### Matching a wanted change in volume per atom within selenium-doped crystals

Using r2SCAN+rVV10 in the unnamed code, we calculate the change in volume per atom of 10 selenium-doped crystals one after the other until one of them comes within 0.100 % of 1.936 %.

The table below gives the distance to the site's neighbours for each candidate, taken from earlier calculations.

```
candidate   crystal structure                      defect  mean distance to neighbours (Å)
Ga4GeO8                  C2/m  Se-doped, cell of 39 atoms                           2.3952
ScVO4                I4_1/amd  Se-doped, cell of 36 atoms                           2.1820
HfPtSn2S8                P3m1  Se-doped, cell of 36 atoms                           2.6671
RbSn2AsBr2              P-6m2  Se-doped, cell of 24 atoms                           3.2420
Ga7Sb3As4                  R3  Se-doped, cell of 28 atoms                           2.5746
SrTiO3                 I4/mcm  Se-doped, cell of 40 atoms                           2.0010
WMo3Te4S4                P3m1  Se-doped, cell of 48 atoms                           2.5585
WS2                  P6_3/mmc  Se-doped, cell of 24 atoms                           2.5248
SiN2                     Pa-3  Se-doped, cell of 48 atoms                           2.0669
Bi4Te3                   R-3m  Se-doped, cell of 28 atoms                           2.9029
```

In selenium-doped crystals, as earlier results show, the change in volume per atom mostly decreases as the distance to the site's neighbours becomes larger. This served as our guide in the search. We start with Se-doped SiN2, which gives 2.627 %. Too high, so we move to a larger distance to the site's neighbours. The candidate Se-doped ScVO4 has 2.1820 Å and gives 4.090 %. Against expectation, Se-doped ScVO4 took us further from the target. The distance to the site's neighbours is clearly not the only factor, so we keep searching. To bring the value down, we take Se-doped HfPtSn2S8, which has a larger distance to the site's neighbours (2.6671 Å). This gives 0.688 %. A straight-line estimate through the latest two results gives a distance to the site's neighbours of about 2.4891 Å. Of the candidates not yet calculated, Se-doped WS2 lies nearest, at 2.5248 Å, and yields 0.951 %. To bring the value up, we take Se-doped Ga4GeO8, which has a smaller distance to the site's neighbours (2.3952 Å). This gives 2.000 %. This is within the tolerance of the target value, so this crystal is the one we wanted and no further candidates need to be checked.